**Finding the share of Sb replaced by As that gives Al3GaSb3P (Amm2) the band gap we want**

This example shows how to search for the share of Sb replaced by As that brings the band gap of Al3GaSb3P (Amm2) to 1.24 eV, within 0.05 eV. Each run is a PBE calculation in VASP 6.6.1. You cannot pick any setting you like, though. A run can be carried out at 0, 33.3, 66.7 and 100 % only.

At 0 %, the first run comes out at 0.20 eV. Because the first run was already at an extreme setting and came out too low, only settings in the other direction remain. We therefore move to 33.3 %, which gives 0.28 eV. The direction was right and the step too small, so we try 66.7 % next. It gives 0.65 eV. We moved in the right direction, but not by enough. The next run is further on, at 100 %, and gives 1.25 eV. That falls within the tolerance, and the search is complete. Interpolating between the runs we have made, exactly 1.24 eV corresponds to about 99.4 %.